Which of 8 crystals that contain cobalt has a mean nearest-neighbour distance of 2.674 Å, within 0.020 Å? We calculated the mean nearest-neighbour distance with MACE-MPA-0 in MACE, one candidate at a time.

The table lists the mean atomic mass of each candidate, which was already known.

```
candidate    structure  mean atomic mass (u)
CrFeCoSi         F-43m                 48.71
Ta2CoRu         P4/mmm                130.48
FeCo2Ni           Pmm2                 58.10
Nb2AlCo          F-43m                 67.93
Co5NiPd             Cm                 65.68
Co3Ni3N2          P321                 47.61
Co2Ni2Si3Ge         Pm                 49.02
Co5Si3Ge2         P2/m                 52.42
```

We guided the choice by a trend seen in earlier results for crystals that contain cobalt. Those with a higher mean atomic mass mostly show a larger mean nearest-neighbour distance.

1. We began with Co3Ni3N2, which gives 1.859 Å.
2. The result falls short of the target. Ta2CoRu, with its higher mean atomic mass of 130.48 u, gives 2.681 Å.

The result lies within the tolerance. This crystal is the one sought for a target of 2.674 Å, found after two runs.